We sought the strain along [11-20] under uniaxial stress at which the volume per atom of B3P2N (P3m1) reaches 9.96 Å³, within 0.01 Å³, using PBE calculations in VASP. Runs can be carried out only at -0.75, 0, +0.75 and +1.5 %, with no intermediate settings.

The first run, at +0.75 %, gives 9.91 Å³. It is known that stretching a crystal usually gives it more volume. As the value reached so far is too low, the search moves to the side this points to, where +1.5 % gives 9.96 Å³. This value is within the tolerance, so the search ends after two runs.